Which of 9 crystals of space group Cm that contain nitrogen had a formation energy of -0.2431 eV/atom, within 0.0200 eV/atom? The formation energy was calculated for one candidate at a time with HSE06 in the unnamed code. Below are the candidates together with their volume per atom, as found in earlier calculations.

| candidate | volume per atom (Å³) |
|---|---|
| Ga3BSb3N | 21.7 |
| Ga3BAs3N | 17.6 |
| Ga2AsN | 16.2 |
| Al5Ga3As4N4 | 16.7 |
| Ag3TeC3S2N3 | 25.7 |
| CuAg2C3S3N3 | 21.5 |
| Ag3Te2C3SN3 | 27.9 |
| Cu2AgC3S3N3 | 19.6 |
| TiW2CN2 | 9.9 |

For crystals of space group Cm that contain nitrogen, earlier results suggested that a larger volume per atom usually meant a higher formation energy, so the search followed that lead.

1. Ga3BAs3N was calculated first. Its formation energy came to -0.1100 eV/atom.
2. That was too high, so the next candidate had a smaller volume per atom: Ga2AsN, with 16.2 Å³. It gave -0.3010 eV/atom.
3. A straight line through the last two results put the target at a volume per atom of about 16.6 Å³. Of the remaining candidates, Al5Ga3As4N4 came nearest, with 16.7 Å³, and it gave -0.2465 eV/atom.

This crystal met the target, and the search ended there.